Task: set the strain along [110] under uniaxial stress so that the band gap of Ba2ZrTiO6 (P4/mmm) is 1.771 eV, within 0.004 eV. Method: PBEsol. Program: GPAW. The crystal structures were relaxed beforehand with PBE, a different method. The available settings are -1.2, 0, +1.2 and +2.4 %. No other setting can be run.

The search starts at 0 %. The result is 1.764 eV. Too low. With one run, the way to go is unclear. The second run, at +2.4 %, gives 1.690 eV. The step made things worse. At -1.2 %, on the other side, the run gives 1.773 eV. The target 1.771 eV is met within the tolerance. The search ends here. Interpolation between the runs puts exactly 1.771 eV at about -0.93 %.

Below is the full list of runs, in the order they were carried out.

```
strain (%)	band gap (eV)
0	1.764
2.4	1.690
-1.2	1.773
```